# Finding the biaxial strain in the (100) plane at which Ta2Nb3VC6 (C2/m) reaches a target volume per atom

We seek the biaxial strain in the (100) plane at which the volume per atom of Ta2Nb3VC6 (C2/m) reaches 10.902 Å³ within 0.020 Å³, using calculations with PET-OMAD-S in UPET. Runs exist for 0, +0.75, +1.5 and +2.25 % and for no other setting.

The calculation at 0 % comes first and gives 10.678 Å³.

Because stretching a crystal usually gives it more volume, a value that is too low calls for +1.5 %. This gives 10.914 Å³.

This meets the target within tolerance, which ends the search.

Between the runs, interpolation gives about +1.424 % for exactly 10.902 Å³.